## Finding the biaxial strain in the (0001) plane at which AlGaO3 (R3m) reaches a given longitudinal speed of sound

The longitudinal speed of sound of AlGaO3 (R3m) should reach 5.66 km/s, within 0.09 km/s. The biaxial strain in the (0001) plane needed for this is found from PBE+D3(BJ) calculations in Quantum ESPRESSO. Calculations are available only at the following settings: -1, -0.5, +0.5 and +1 %.

Starting at -1 %, the value comes out as 6.08 km/s.

A value that is too high at an extreme setting leaves one direction open. The search moves to +0.5 %, which gives 5.92 km/s.

The last step fell short of the target, so the search continues to +1 %, which gives 5.47 km/s.

No available setting meets the target of 5.66 km/s. The results for the neighbouring settings +0.5 % and +1 % bracket it, but neither lies within the tolerance. The closest is +1 %, with 5.47 km/s. A straight line between the two results reaches the target at about +0.79 %.